# Matching a target elastic constant C12 among crystals that contain silver

Among 8 crystals that contain silver, one with an elastic constant C12 of 156 GPa, within 4 GPa, was sought. Candidates were calculated one after another with PBEsol, using the unnamed code. The formation energy of each candidate, known from earlier calculations, was as follows.

| candidate | structure | formation energy (eV/atom) |
|---|---|---|
| KMnAgCl6 | P312 | -1.0615 |
| TiGa2Ag | P-6m2 | -0.2438 |
| Co2AgW | P4/mmm | 0.4335 |
| TiAgIr2 | P4/mmm | -0.3035 |
| ScAgSe2 | I-42d | -0.9250 |
| NiAgSn2 | P-3m1 | -0.1594 |
| Al4Co2AgRu | I4/mmm | -0.4781 |
| Al2CuAgS4 | I-42m | -0.7759 |

Earlier results for crystals that contain silver showed that those with a higher formation energy mostly had a higher elastic constant C12, and this guided the choice of candidates.

First, ScAgSe2 was taken, giving an elastic constant C12 of 50 GPa. The result was too low, so a crystal with a higher formation energy was taken next: NiAgSn2, whose formation energy is -0.1594 eV/atom. It gave 80 GPa. To raise the value, Co2AgW was calculated next, its formation energy being 0.4335 eV/atom and thus higher. The result was 154 GPa. As this crystal met the target of 156 GPa, it was taken as the result of the search.